Finding among crystals that contain niobium a crystal with a given mean nearest-neighbour distance

To find which of 11 crystals that contain niobium reaches a mean nearest-neighbour distance of 2.3749 Å within 0.0300 Å, the candidates are calculated in turn with PET-OMat-S in UPET. Each candidate's mean atomic mass is already known. The table below lists these values.

| candidate | structure | mean atomic mass (u) |
|---|---|---|
| Sc2Nb2AgAu | Cm | 96.8 |
| Nb2AsC | P6_3/mmc | 68.2 |
| YNbO4 | P2_1/c | 41.0 |
| Mg2NbO3 | Immm | 31.6 |
| Nb3VWC5 | R3m | 57.4 |
| TaNbSe5 | Amm2 | 95.5 |
| Nb3VN4 | R-3m | 48.2 |
| Nb4AlGaC2 | P-3m1 | 61.5 |
| Ta3NbC4 | Pmmm | 85.5 |
| TaNbAgMo3 | Cmm2 | 111.6 |
| TaNbV2Si4 | Pmmm | 61.0 |

Earlier results for crystals that contain niobium show that those with a higher mean atomic mass mostly have a larger mean nearest-neighbour distance. The next candidate is chosen with this in mind. For the first candidate, Nb3VN4, the calculation gives 2.1739 Å. The last result falls short of the target, so Nb2AsC is calculated next, with a higher mean atomic mass of 68.2 u. It gives 2.3542 Å. That meets the target of 2.3749 Å within the tolerance, and the search stops after two runs.